# Finding the biaxial strain in the (001) plane that gives SrF2 (fluorite) a desired minimum direct gap

The question addressed here is at which biaxial strain in the (001) plane the minimum direct gap of SrF2 (fluorite) reaches 7.359 eV, within 0.010 eV, and it is answered by SCAN calculations in GPAW. The calculations start from crystal structures that had already been relaxed with PBE. Calculations are available only at 0, +0.5, +1 and +1.5 %, so the answer can be given only in terms of these settings.

At 0 %, the initial run produces 7.425 eV. The opening run used a setting at the limit of the range, and its value turned out to be too high. This left only one side of the range open, so the search moved on to +0.5 %, where the value was 7.364 eV. This falls within the tolerance around the target of 7.359 eV, so the search closes after two runs.